# BeAg2SnS4 (I-4): finding the thickness of a film with (100) faces that gives the wanted mean nearest-neighbour distance

Our target is a mean nearest-neighbour distance of 2.2249 Å for BeAg2SnS4 (I-4), within 0.0010 Å. We vary the thickness of a film with (100) faces and calculate each setting with PET-MAD-S 1.6 in UPET 0.3.1. At present the workflow accepts just the settings 5.6, 8.4, 11.3 and 14.1 Å.

At 5.6 Å, the first calculation yields 2.2092 Å.

Because the first run starts at the end of the available range and falls short of the target, the search continues only on the remaining side. Setting 11.3 Å follows and yields 2.2246 Å.

That meets the tolerance, and the search for 2.2249 Å ends here.